For GeO2 (rutile), the biaxial strain in the (110) plane was sought at which the isotopically pure lattice thermal conductivity at 300 K equalled 31.17 W/(m K) to within 0.50 W/(m K). The isotopically pure lattice thermal conductivity at 300 K was calculated with PBEsol using Quantum ESPRESSO. No settings other than 0, +0.5, +1 and +1.5 % could be used for the runs.

A first calculation was carried out at 0 % and gave 41.67 W/(m K). Because the opening run sat at an extreme of the range and its result exceeded the target, the search continued from the one side left open. Setting +1 % was tried next and yielded 34.73 W/(m K). A linear estimate from the last two runs placed the target near +1.51 %. The run was made at the closest available setting, +1.5 %, and gave 31.25 W/(m K). As this was within the tolerance, the search stopped at that point.